### Memo: strain along [110] under uniaxial stress needed to reach a target volume per atom for ScPb2SbO6 (P4/mmm)

This memo reports a search for the strain along [110] under uniaxial stress at which ScPb2SbO6 (P4/mmm) has a volume per atom of 13.286 Å³, to within 0.010 Å³. All runs use PBEsol in VASP 6.6.1. Only the following settings can be checked: -3, -2, -1 and 0 %.

Run 1 was made at -1 % and gave 13.244 Å³. Current result: too low. It is known that stretching a crystal usually gives it more volume. That points to 0 %, which gives 13.313 Å³. Since the results for -1 % and 0 % enclose the target of 13.286 Å³ and both lie outside the tolerance, no available setting works. Of the two, 0 % is closer, giving 13.313 Å³. A straight line between them meets the target near -0.4 %.